**Searching among crystals of four elements for a wanted mean nearest-neighbour distance**

This section searches 10 crystals of four elements for one with a mean nearest-neighbour distance of 2.4365 Å. A deviation of 0.0300 Å is allowed. Each candidate is calculated separately with SCAN+rVV10 in VASP.

The table below shows the known mean atomic mass of each candidate.

```
candidate    structure  mean atomic mass (u)
ScTaSn2O6        Fm-3m                  55.9
YInSeS             R3m                  78.7
In3AuSb2Te2      P-4m2                 130.0
AlTlPN          Pmc2_1                  69.1
ZrTiN2O           I4mm                  36.6
AlGaInP3          P3m1                  50.7
SiSnPb2P4          I-4                  85.6
AlGaTlP3          P3m1                  65.7
Al4SbAs2P        P-42m                  51.3
Al3CuAs2Te2      P-4m2                  68.7
```

Earlier results for crystals of four elements show a trend. Those with a higher mean atomic mass mostly have a larger mean nearest-neighbour distance. We use this to guide the choice.

1. The first crystal to be calculated is In3AuSb2Te2. It gives 2.7597 Å.
2. This result is too high. So the next candidate should have a lower mean atomic mass. I chose SiSnPb2P4, with a mean atomic mass of 85.6 u. It gives 2.4435 Å.

The result lies within the tolerance. This crystal is the answer, found after two runs.